**Selecting from crystals with the cubic Laves structure by linear thermal expansion coefficient at 300 K**

Among 14 crystals with the cubic Laves structure, one with a linear thermal expansion coefficient at 300 K of 16.5 ×10⁻⁶/K, within 0.5 ×10⁻⁶/K, is sought. Candidates are calculated one at a time with PBEsol in Quantum ESPRESSO.

Earlier calculations give the bulk modulus of each candidate, as listed below.

```
candidate	bulk modulus (GPa)
ZrMo2	202.9
ScAl2	92.8
CaAl2	60.0
BaPt2	126.2
YRh2	173.8
NaZn2	43.9
SrIr2	166.8
YAl2	84.6
LaMg2	38.0
TaV2	212.5
NaAg2	58.2
SrPd2	97.7
Cu2Au	172.3
LaAl2	71.9
```

For crystals with the cubic Laves structure, earlier results show that the linear thermal expansion coefficient at 300 K is mostly smaller when the bulk modulus is higher, so the next candidate is chosen with that in mind.

The first candidate is TaV2, and its linear thermal expansion coefficient at 300 K comes out as 6.4 ×10⁻⁶/K. That is too low, so a crystal with a lower bulk modulus comes next: BaPt2, with 126.2 GPa. It gives 11.2 ×10⁻⁶/K. The value falls short, so the next candidate has a lower bulk modulus: LaAl2 (71.9 GPa), giving 11.5 ×10⁻⁶/K. Too low, so the search moves to a lower bulk modulus. LaMg2, at 38.0 GPa, gives 16.9 ×10⁻⁶/K. This crystal meets the target within the tolerance, which ends the search.